For SiGeSn2O8 (Imm2), we need the biaxial strain in the (001) plane at which its minimum direct gap comes to 1.17 eV within 0.01 eV. We find it with WC runs in SIESTA 5.4.2. Structural relaxation was done separately, with PBE. Runs can only be done at -3.6, -2.4, -1.2 and 0 %.

The first run, at 0 %, gives 1.10 eV. Since the opening run used a limiting setting and its value was too low, only one side is left to try. Running −2.4 % next gives 1.26 eV. Linearly, the last two runs point to about −1.0 %. Running at −1.2 %, the nearest available, yields 1.17 eV. This lies within the tolerance of the target, so the search ends after three runs.

The runs described above are listed below in the order they were made.

| strain (%) | minimum direct gap (eV) |
|---|---|
| 0 | 1.10 |
| −2.4 | 1.26 |
| −1.2 | 1.17 |